The question here is at which biaxial strain in the (11-20) plane the density of Zn2SiSnO6 (R3) reaches 6.36 g/cm³, within 0.02 g/cm³. Calculations with LDA in SIESTA 5.4.2 answer it. Since the calculations can only be done at 0, +1, +2 and +3 %, the question really comes down to which of these settings gets closest.

I started at +2 %, which gives 6.26 g/cm³.

The current result is too low, and stretching a crystal usually lowers its density. Putting those two together, the next setting to try was 0 %. It gave 6.41 g/cm³.

If the value changed linearly, the target would be reached near +0.7 %. So the next run is at +1 %, the nearest setting available, giving 6.33 g/cm³.

The search ends without a match. The target of 6.36 g/cm³ falls between the results for the neighbouring settings 0 % and +1 %, and both miss it by more than the tolerance. +1 % comes closest, with 6.33 g/cm³. Interpolating linearly, the target would be reached at roughly +0.6 %.